Setting the density of BaNa4N2 (I4_1/amd) through the pressure

The goal is a density of 3.147 g/cm³ for BaNa4N2 (I4_1/amd), within 0.020 g/cm³. We look for the pressure that gives it. The runs use PW91 in SIESTA. There are runs at 0, 2, 4 and 6 GPa. Those are the only settings we can use.

We start at 0 GPa. The result is 2.723 g/cm³. The value came out too low. What we know is that pressure raises the density. So 4 GPa is the sensible next step. It gives 3.013 g/cm³.

From a straight line through the last two runs, the target sits at roughly 5.8 GPa. Running at 6 GPa, the closest option, gives 3.134 g/cm³. That is close enough to the target. The search took three runs.

The table below lists every run described so far. They appear in the order in which they were done.

| pressure (GPa) | density (g/cm³) |
|---|---|
| 0 | 2.723 |
| 4 | 3.013 |
| 6 | 3.134 |